We want the strain along [111] under uniaxial stress at which BaSnO3 (cubic perovskite) has a uniaxial stress of -2.372 GPa, give or take 0.200 GPa. The runs below use PBEsol in VASP. The choice is limited to -1, -0.5, +0.5 and +1 %, so any answer has to be one of those.

I started at -0.5 %, which gives -1.200 GPa. The value so far is too high. Since more stretching needs more tensile stress, the next setting to try is -1 %, and that gives -2.424 GPa. That meets the target within the tolerance, and the search ends here.